# Adjusting the share of Cr replaced by Mo to reach a set mean nearest-neighbour distance in Cr (bcc)

Using MACE-MPA-0 in MACE, we determined the share of Cr replaced by Mo required for the mean nearest-neighbour distance of Cr (bcc) to equal 2.56 Å within 0.01 Å. Runs are available at 0, 25, 50, 75 and 100 % and at no other settings.

The search started at 75 %, where the value obtained was 2.67 Å.

With the value too high and only one run available, the direction was uncertain, so a second calculation was carried out at 100 %. It gave 2.73 Å.

From a linear estimate through the last two runs, the target should be reached at roughly 29 %. At 25 %, the closest accessible setting, the value was 2.56 Å.

The result is within the tolerance, and no further runs were needed. In total the search took three runs.